## A crystal with a chosen ionisation energy from among films that contain tellurium

Which of 12 films that contain tellurium has an ionisation energy of 5.229 eV, within 0.040 eV? We calculate the ionisation energy one candidate at a time with PBEsol in GPAW. From earlier calculations, the candidates have the following values of band gap.

```
candidate          crystal structure                    film  band gap (eV)
Zn2CdTe2Se(11-20)               P3m1                   4.3 Å            2.3
RbHfAgTe3(010)                P2_1/m                   4.2 Å            1.4
InTlTe2(101)                  I4/mcm                   5.4 Å            0.9
SrPbTe2(110)                       –  9 Å, Pb at the surface            0.8
Zn5Te4Se(100)                   Imm2                   6.4 Å            1.5
TeO2(101)                   P4_32_12                   8.1 Å            2.3
LaBiTeO2(101)                      –  8 Å, La at the surface            1.2
Ge3Te2S(010)                      Cm                   6.1 Å            0.5
Te5Se(100)                        C2                   5.9 Å            0.4
Zn2HgTe2Se(100)                 Imm2                   8.6 Å            1.2
Ca2TeSe(11-20)                   R3m                   4.7 Å            2.6
Ge2BiSbTe5(010)                   Cm                   6.0 Å            0.6
```

Earlier results for films that contain tellurium show that those with a larger band gap mostly have a higher ionisation energy, which guides our choice among them. The first result, for InTlTe2(101), is 4.919 eV. The result is below the target. Next is LaBiTeO2(101), with a larger band gap of 1.2 eV, giving 2.410 eV. The result for LaBiTeO2(101) breaks the rule of thumb, a reminder that the band gap is not the only factor. The search continues. Since the value falls short, we try Ca2TeSe(11-20), whose band gap is larger at 2.6 eV. It gives 5.437 eV. The result is above the target. Next is Zn2CdTe2Se(11-20), with a smaller band gap of 2.3 eV, giving 5.549 eV. For Zn2CdTe2Se(11-20), the value went the wrong way despite its band gap, which shows that other factors matter too. The search goes on. To bring the value down, the search moves to a smaller band gap and takes Zn5Te4Se(100) (1.5 eV), which gives 5.292 eV. A straight line through the last two results puts the target at a band gap of about 1.3 eV. The closest remaining candidate is RbHfAgTe3(010) (1.4 eV), which gives 5.234 eV. This crystal fits the search, and no further candidates need to be checked.